Matching a wanted maximum zone-centre phonon frequency without LO shift within a set of crystals that contain strontium

We search among 11 crystals that contain strontium for one with a maximum zone-centre phonon frequency without LO shift of 455 cm⁻¹. A difference of 20 cm⁻¹ is allowed. Each candidate is calculated in turn with MACE-MPA-0 in MACE 0.3.16. The bulk modulus of every candidate is known from earlier calculations. Here they are.

| candidate | structure | bulk modulus (GPa) |
|---|---|---|
| SrHf2PbO6 | Fm-3m | 171 |
| Sr2TiIrS6 | I4/m | 80 |
| SrCaHf2O6 | Pmm2 | 138 |
| SrNbAl2O6 | P-3m1 | 143 |
| BaSrTiSnO6 | Pmmm | 149 |
| Sr2AlBiO6 | P4/mmm | 127 |
| Ba2SrZr3O9 | P4/mmm | 152 |
| SrMgTe2 | P4/mmm | 37 |
| Sr3Al2O6 | I4/mmm | 120 |
| SrTiNi2Sb2 | R3m | 68 |
| SrRuSO2 | P4/mmm | 94 |

Earlier results hold a useful hint for crystals that contain strontium. Those with a higher bulk modulus tend to have a higher maximum zone-centre phonon frequency without LO shift. So the bulk modulus guides the search.

We begin with Sr2AlBiO6 and obtain 725 cm⁻¹. Too high. We need a lower bulk modulus, so we take Sr2TiIrS6 (80 GPa). It gives 387 cm⁻¹. Linear estimate puts the bulk modulus at about 89 GPa, so SrRuSO2 (94 GPa) is next. It gives 447 cm⁻¹. With this crystal the search is complete.